In this example we search 9 crystals of space group P4/mmm that contain tellurium for one with a bulk modulus of 64.5 GPa, within 0.9 GPa. Each candidate's bulk modulus is calculated in turn with PBEsol in SIESTA.

The table below lists the formation energy of each candidate, taken from earlier calculations.

```
candidate   formation energy (eV/atom)
Li2InPTe                       -0.4926
Li2AlPTe                       -0.5304
NaLi2TlTe3                     -0.4974
Ge2TeSe                        -0.1585
AgInTe2                        -0.1067
Na2LiTlTe3                     -0.5003
MgSnTe2                        -0.5467
GaInTe2                        -0.2564
Li2GaPTe                       -0.4800
```

For crystals of space group P4/mmm that contain tellurium, earlier results suggest that the bulk modulus is mostly higher where the formation energy is higher. This is our guide in choosing the next candidate. The search starts with Ge2TeSe, for which we obtain 51.4 GPa. That falls short of the target, so we choose a candidate with a higher formation energy, namely AgInTe2 at -0.1067 eV/atom. The calculation gives 64.8 GPa. That falls within the tolerance, so the search among the crystals is complete.